# PdTe2 (CdI2 type): finding the pressure that gives a wanted mean nearest-neighbour distance

The question is which pressure gives PdTe2 (CdI2 type) a mean nearest-neighbour distance of 2.722 Å, within 0.002 Å. It was answered by calculations with PBE in VASP. Calculations are available only at the following settings: 0, 1.5, 3 and 6 GPa.

At 6 GPa, the starting point, the result is 2.695 Å. The value so far is too low. Since pressure usually brings the atoms closer together, the next setting to try is 1.5 GPa, which gives 2.723 Å. This is within the tolerance of the target, so the search stops here after two runs. To hit 2.722 Å exactly, interpolation between the runs suggests a setting of about 1.66 GPa.